# Selection of a crystal with a given mean nearest-neighbour distance from crystals of space group Pm

A mean nearest-neighbour distance of 2.4324 Å, to within 0.0080 Å, is sought among 12 crystals of space group Pm. One candidate at a time is calculated with PBE+D3(BJ) in the unnamed code. For each candidate, the mean atomic mass is available in advance, as shown below.

```
candidate   mean atomic mass (u)
NbPt3Se7S                  105.3
VW3Te4S4                   103.4
NbW3Te8                    138.8
Al8Se5S3                    44.2
ZrHfSn2S8                   63.6
Mo4Se7S                     80.7
In8Se5S3                    88.1
WMo3Se3S5                   72.4
Ga8Se5S3                    65.6
GaIn3Se3S                   85.4
NbMo3Se2S6                  60.9
Zr4Se3S5                    63.5
```

Among crystals of space group Pm, those with a higher mean atomic mass have mostly been found to have a larger mean nearest-neighbour distance as well. The choice is guided accordingly. For Mo4Se7S, the first candidate, a mean nearest-neighbour distance of 2.4939 Å is calculated. The value exceeds the target. Next, Ga8Se5S3 is chosen for its lower mean atomic mass (65.6 u), and 2.4010 Å is obtained. A straight line through the last two results puts the target at a mean atomic mass of about 70.7 u. Of the candidates left, WMo3Se3S5 comes nearest, at 72.4 u. It gives 2.4307 Å. The target, 2.4324 Å, is met by this crystal, which is therefore the one sought.